# Tuning the volume per atom of ThGeO4 (I4_1/amd) by strain along [100] under uniaxial stress

Calculations with PBEsol in the unnamed plane-wave code are used to find a suitable strain along [100] under uniaxial stress for ThGeO4 (I4_1/amd). The target is a volume per atom of 14.01 Å³. The tolerance is 0.01 Å³. The available settings are limited to -3, -2, -1 and 0 %.

At 0 %, the first run gives 14.25 Å³.

The value so far is too high. Since stretching a crystal usually gives it more volume, the next setting is taken from the side this points to. That setting is -2 %. It gives 14.09 Å³.

A straight line through the last two runs reaches the target at about -3.0 %. The nearest available setting is -3 %. The run at -3 % gives 14.01 Å³.

The result is close enough to the target. The search finishes after three runs.